The task is to find which of 12 films that contain magnesium has an ionisation energy of 4.78 eV, within 0.07 eV. The ionisation energy is calculated for one candidate at a time, with PBE in VASP 6.6.1. Before these calculations, the structures had been relaxed with PBEsol. Earlier calculations supply the band gap. The table gives it for every candidate.

| candidate | crystal structure | film | band gap (eV) |
|---|---|---|---|
| Mg3H2I2Cl2(100) | – | 7 Å, I at the surface | 2.492 |
| MgSiO3(100) | C2/m | 15.5 Å | 3.280 |
| MgZnPI(11-20) | P3m1 | 8.5 Å | 1.645 |
| MgTi2O5(001) | Cmcm | 10.0 Å | 2.260 |
| MgGeO3(100) | C2/m | 6.2 Å | 3.553 |
| Mg2Si2SeO5(100) | – | 12 Å, Se at the surface | 0.792 |
| MgZn2O3(11-20) | P3m1 | 9.7 Å | 1.644 |
| MgZn3O4(11-20) | R3m | 6.4 Å | 1.701 |
| MgCd4Te2Se3(11-20) | R3m | 8.8 Å | 1.574 |
| MgO(110) | – | 10 Å, Mg at the surface | 2.077 |
| MgGeN2(100) | Pna2_1 | 13.7 Å | 1.435 |
| MgS(001) | – | 10 Å, Mg at the surface | 2.947 |

The candidates are films that contain magnesium. For such films that contain magnesium, earlier results link a larger band gap with a higher ionisation energy in most cases. The choice relies on this link.

A first calculation for Mg2Si2SeO5(100) gives 3.94 eV. This lies below the target. The search moves to a larger band gap. The candidate is MgGeN2(100) (1.435 eV), and it gives 4.82 eV. This crystal is the one sought. The search ends.